At what share of Cd replaced by Mg does CdO (zinc blende) reach a band gap of 0.5 eV, to within 0.2 eV? I run PW91 calculations in GPAW to answer that. These values use structures that I first relax with PBEsol. Keep in mind that the setup allows 0, 25, 50, 75 and 100 % and nothing else.

Starting at 0 %, I get a value of 0.0 eV.
A value below the target came from the very first run, which used an extreme setting. Only the settings on the opposite side are left, and 50 % is tried next, giving 1.1 eV.
The linear estimate from the last two runs puts the target at about 23 %. At 25 %, the closest setting I can use, the value is 0.5 eV.
This lies within the tolerance, so I stop the search.